Using the chgnet package at the CHGNet 0.3.0 level, we search for the biaxial strain in the (0001) plane at which the density of Si3Ge (P3m1) equals 2.97 g/cm³ within 0.01 g/cm³. In the present work, only the settings -3, -1.5, 0, +1.5 and +3 % were accessible to calculation.

We begin at 0 %, which gives 3.07 g/cm³.

The current value is too high. As stretching a crystal usually lowers its density, the appropriate next setting is +3 %, for which the calculation returned 2.97 g/cm³. The value thus meets the target of 2.97 g/cm³ within the stated tolerance, and the search ends here after two runs.